Locating a crystal with a given transverse speed of sound among crystals that contain lead

Among 10 crystals that contain lead, which one has a transverse speed of sound of 1.83 km/s, to within 0.04 km/s? Each candidate is calculated in turn with MACE-MPA-0, using MACE. Earlier calculations give the volume per atom of each candidate, as listed in the table below.

```
candidate,structure,volume per atom (Å³)
CaRu2PbO6,Imm2,12.345
SnPb4Se5,I4/mmm,29.714
Ge3Pb,Cm,27.471
Pb2SeS,P4/mmm,28.829
La8SnPb5,I-4,34.430
HfNbPb2O6,P4/mmm,14.143
MnPbTe2,C2/m,29.760
Si3Sn3Pb4,Cm,32.375
Sr2HfPbO6,Fm-3m,14.865
Sr2SnPbO6,Fm-3m,14.845
```

Earlier results for crystals that contain lead show that those with a larger volume per atom mostly have a lower transverse speed of sound, and we use this to guide the choice.

For Si3Sn3Pb4, the first candidate, the calculated transverse speed of sound is 1.31 km/s.

The result is below the target, so we move to a crystal with a smaller volume per atom. We choose Ge3Pb (27.471 Å³), which gives 1.59 km/s.

The value lies below the target, and the next choice is therefore Sr2HfPbO6, with a smaller volume per atom of 14.865 Å³. Its result is 3.19 km/s.

Over three runs, no crystal matched. Taking the results and the search rule together, the volume per atom of the crystal sought ought to lie between 14.865 Å³ and 27.471 Å³. No candidate left untried has a value in that range, so the search ends here. The best result was 1.59 km/s, for Ge3Pb.